Selecting a crystal by density of states near the Fermi level from films that contain iron

Which of 11 films that contain iron comes to a density of states near the Fermi level of 0.28 states/eV per atom, within 0.02 states/eV per atom? Calculations with r2SCAN in the unnamed code, made one candidate at a time, answer this.

I list below the mean nearest-neighbour distance of the candidates, as known from earlier calculations.

```
candidate          crystal structure                     film  mean nearest-neighbour distance (Å)
Zr3FeCo2B3C3(100)                  –  10 Å, Fe at the surface                               1.8144
Fe2Ag3(001)                        –  10 Å, Fe at the surface                               2.7769
FeSi(110)                  CsCl type                   13.5 Å                               2.3276
Fe3Pt(311)                Cu3Au type                    6.6 Å                               2.5119
GaFe3(311)                Cu3Au type                    6.5 Å                               2.4775
ZrFe6Ge4(0001)                  R-3m                   19.7 Å                               2.5338
Fe3Co5Ag2(110)                     –  10 Å, Ag at the surface                               2.4308
Zr2Fe(101)                    I4/mcm                   10.4 Å                               2.5526
Al5Fe3(110)                   P4/mmm                    4.1 Å                               2.5185
Ba2FeBiO6(110)                 Fm-3m                   11.7 Å                               2.0614
Ti2FeOs(110)                       –   8 Å, Os at the surface                               2.5286
```

The choice was guided by earlier results for films that contain iron, in which a larger mean nearest-neighbour distance mostly came with a higher density of states near the Fermi level.

1. I began with ZrFe6Ge4(0001), which gave 0.46 states/eV per atom.
2. The value was too high. FeSi(110) has a smaller mean nearest-neighbour distance (2.3276 Å) and gave 0.28 states/eV per atom.

That places the crystal within the tolerance, and the search among the candidates ended there.